**Finding the biaxial strain in the (010) plane at which Sc3Ir2RuP3 (Amm2) reaches a target mean nearest-neighbour distance**

At what biaxial strain in the (010) plane does Sc3Ir2RuP3 (Amm2) reach a mean nearest-neighbour distance of 2.489 Å, within 0.002 Å? Calculations with PET-OMAD-S in UPET can answer that, as follows. Runs can be set up at -2, -1, 0, +1 and +2 %, but not at any setting other than these.

At 0 % the result is 2.501 Å. Here it helps to recall that stretching a crystal usually moves its atoms apart. The value is currently too high, so the next run uses -2 % and gives 2.473 Å. From a straight line through the two most recent results, the target should be at about -0.9 %. The run at -1 %, as close as possible to that, gives 2.488 Å. That counts as a match for the target, and the search is finished after three runs.